### Finding the biaxial strain in the (0001) plane at which GaInAs2 (R3m) reaches a chosen volume per atom

For GaInAs2 (R3m), we look for the biaxial strain in the (0001) plane at which the volume per atom comes to 26.37 Å³, allowing a deviation of 0.08 Å³. Each run uses r2SCAN+D3(BJ) in GPAW 26.7.0. Calculations are available only at the following settings: 0, +1.5, +3 and +4.5 %.

A first calculation at 0 % returns 25.26 Å³. So far the result is too low. We know that stretching a crystal usually gives it more volume. Following that, the next run uses +1.5 % and yields 25.82 Å³. Next, a straight line through the two latest points suggests about +3.0 %. The nearest available choice, +3 %, yields 26.39 Å³. That value lies close enough to the target of 26.37 Å³, and the search stops after three runs.